The task: find one of 14 crystals of space group I4/mmm whose elastic constant C11 is 291 GPa, within 10 GPa. We calculate candidates one by one with PBE in CP2K 2026.2. Earlier work gives us the volume per atom for all candidates. The table collects them.

| candidate | volume per atom (Å³) |
|---|---|
| Li3In | 18.65 |
| CoIr2Si6 | 14.68 |
| CoPt2Si6 | 15.09 |
| TiAl3 | 15.92 |
| Al2Cu | 14.69 |
| Bi4As | 30.25 |
| Sr4Sb2O | 31.52 |
| TaSi2 | 14.69 |
| YPd2Si2 | 17.27 |
| Al2Ru | 13.98 |
| CoPd2Si6 | 15.05 |
| NbW2 | 16.70 |
| Sn | 28.66 |
| SnPb4Te5 | 35.04 |

Earlier results for crystals of space group I4/mmm show that those with a larger volume per atom mostly have a lower elastic constant C11. We use this to guide the choice.

1. CoPt2Si6 goes first. It gives 229 GPa.
2. The result lies below the target. The next candidate needs a smaller volume per atom. We take Al2Ru (13.98 Å³) and get 286 GPa.

This is the crystal we are looking for, so the search ends.